# Finding the pressure that gives Nb5CN4 (R-3m) a target density

A density of 8.544 g/cm³, within 0.010 g/cm³, is targeted for Nb5CN4 (R-3m) by varying the pressure. All runs were made in SIESTA with LDA. Apart from 0, 3, 6 and 9 GPa, no settings are accessible to the runs.

A first calculation was made at 3 GPa, giving 8.470 g/cm³.

The value so far is too low. Since pressure raises the density, the next run uses 9 GPa, which gives 8.609 g/cm³.

From a straight line through the two most recent results, the target should be met near 6.2 GPa. The run was made at 6 GPa, the nearest possible setting, giving 8.541 g/cm³.

This falls within the tolerance, so the search is complete after three runs.